**Finding the biaxial strain in the (0001) plane that gives AlGa2N3 (P3m1) a chosen band gap**

Using PBEsol in Quantum ESPRESSO 7.5, we look for the biaxial strain in the (0001) plane at which AlGa2N3 (P3m1) reaches a band gap of 2.447 eV, allowing a deviation of 0.006 eV. It is worth keeping in mind that the runs are limited to a fixed set of settings, namely -2, -1, 0, +1 and +2 %.

The first run, at 0 %, gives 2.396 eV.
Too low, then. To learn which way to go, a second run is made at -1 %, and it gives 2.428 eV.
Drawing a straight line through the last two results, we expect the target near -1.6 %. We run the closest available setting, -2 %, and obtain 2.443 eV.
Since this lies within the tolerance, no further runs are needed. In total the search took three runs.